## Screening films that contain tantalum by electron affinity

The search is for a crystal among 12 films that contain tantalum whose electron affinity is 3.83 eV, within 0.10 eV. Candidates are calculated one at a time with r2SCAN in GPAW 26.7.0. Earlier calculations give the band gap of each candidate, as listed below.

```
candidate      crystal structure    film  band gap (eV)
TaNO(001)                 P2_1/c   5.2 Å            2.2
TaNbO5(010)               P2_1/m   5.7 Å            2.7
ScTaO4(100)                I-4m2   5.9 Å            2.7
TaSiC2(11-20)                R3m   6.4 Å            0.3
TaNbAsP(010)                Imm2   3.4 Å            0.2
TaC(110)             zinc blende   6.8 Å            0.3
NaTaN2(11-20)               R-3m   9.3 Å            1.9
TaTlS3(010)                 Pnma   3.5 Å            1.6
TaInO4(001)                 P2/c  10.3 Å            3.3
Ba2YTaO6(110)              Fm-3m   6.0 Å            2.6
TaAs(100)                 I4_1md   3.5 Å            0.2
TaVO5(001)                P2_1/m  12.4 Å            0.8
```

Among films that contain tantalum, a larger band gap has mostly gone together with a smaller electron affinity in earlier results, and the choice of candidates follows this trend.

1. The calculation for the first candidate, TaC(110), yields 4.05 eV.
2. Too high a result calls for a larger band gap. The choice falls on TaTlS3(010), whose band gap is 1.6 eV, and it gives 5.02 eV.
3. Against the rule of thumb, TaTlS3(010) moved the value away from the target. The band gap alone does not decide the result, and the search continues. To bring the value down, a crystal with a larger band gap is needed. TaInO4(001), with 3.3 eV, gives 3.74 eV.

TaInO4(001) meets the target with 3.74 eV, after three runs.